# Finding the biaxial strain in the (0001) plane that gives WMoSeS3 (P3m1) a chosen mean nearest-neighbour distance

The goal here is to find the biaxial strain in the (0001) plane at which WMoSeS3 (P3m1) has a mean nearest-neighbour distance of 2.4279 Å, within 0.0010 Å. We answer this with MACE-MPA-0+D3(BJ), using MACE. Keep in mind that the settings are fixed in advance. Only -2, -1, 0, +1 and +2 % can be used.

The search begins with a run at 0 %, which gives 2.4401 Å. We know that stretching a crystal usually moves its atoms apart. With the current value too high, this points to -2 % as the next setting, which gives 2.4283 Å. This is within the tolerance, so the search ends after two runs.